Target: a lattice parameter a of 3.4641 Å for Ni3Cu (Cu3Au type), within 0.0020 Å. Calculations with PBEsol in VASP 6.6.1 search over pressure. Only the settings 0, 2, 4, 6 and 8 GPa are available for runs.

Starting at 0 GPa gives 3.4858 Å. The current value is too high. As pressure usually shortens the lattice parameters, the search steps to 2 GPa and obtains 3.4751 Å.

A linear estimate from the last two runs puts the target near 4.1 GPa. The closest setting, 4 GPa, yields 3.4649 Å. The result lies within tolerance, and the search is complete after three runs.

Table of runs, in order of execution:

| pressure (GPa) | a (Å) |
|---|---|
| 0 | 3.4858 |
| 2 | 3.4751 |
| 4 | 3.4649 |